Goal: the biaxial strain in the (0001) plane at which Si5PbN8 (R-3m) has a minimum direct gap of 0.961 eV, within 0.010 eV. Calculations with PBE in VASP 6.6.1. Choice of setting is restricted to 0, +1.5, +3 and +4.5 %.

At 0 % the result is 1.009 eV. Since the first run already sat at an end of the range and came out too high, the search can only move the other way. +3 % gives 0.891 eV.

The last two points, joined by a straight line, give about +1.2 %. Closest available is +1.5 %, giving 0.964 eV. This lies within tolerance. No further runs are needed.